# Finding the biaxial strain in the (0001) plane that gives Sb2Te3 (R-3m) the wanted mean nearest-neighbour distance

We looked for the biaxial strain in the (0001) plane at which the mean nearest-neighbour distance of Sb2Te3 (R-3m) comes to 3.0406 Å, give or take 0.0020 Å. All runs were done with r2SCAN+D3(BJ) in VASP 6.6.1. We only have calculations at -1, 0, +1 and +2 %, so those are the settings to choose from.

Starting at -1 %, we get 3.0203 Å. The value so far is too low. Since stretching a crystal usually moves its atoms apart, the next setting to try is 0 %, which gives 3.0303 Å. Going by a straight line through the last two runs, the target should be at about +1.0 %. Running at the nearest setting, +1 %, gives 3.0408 Å. This is close enough to the target of 3.0406 Å, and the search ends after three runs.